Task: find the pressure at which the lattice parameter c of AlIn2SbAs2 (P3m1) reaches 10.454 Å within 0.010 Å, using PBEsol calculations in GPAW. Only the settings 0, 2, 4 and 6 GPa are available for runs.

The run at 0 GPa comes out at 10.565 Å. Pressure usually shortens the lattice parameters. With the value too high, the search moves to 2 GPa, which gives 10.453 Å. This is within the tolerance of the target, so the search ends.